### GaAlP2 (P-4m2): tuning the elastic constant C13 through the biaxial strain in the (001) plane

The question is this. At which biaxial strain in the (001) plane does the elastic constant C13 of GaAlP2 (P-4m2) reach 60.26 GPa, within 0.50 GPa? Calculations with PBEsol in Quantum ESPRESSO will answer it. Calculations are available only at the following settings: -2, -1, 0, +1 and +2 %.

We begin at 0 %. The result is 63.83 GPa. This is too high. One run does not show which way to go. A second run is therefore made at +2 %. It gives 59.09 GPa. The target lies between the results at 0 % and +2 %. The next run is therefore at +1 %, between the two. It gives 61.54 GPa. Neither +1 % nor +2 % gives a result within the tolerance, although the target of 60.26 GPa lies between them. No other setting lies in between. The closest result is 59.09 GPa, from +2 %. A straight line between the two points meets the target near +1.5 %.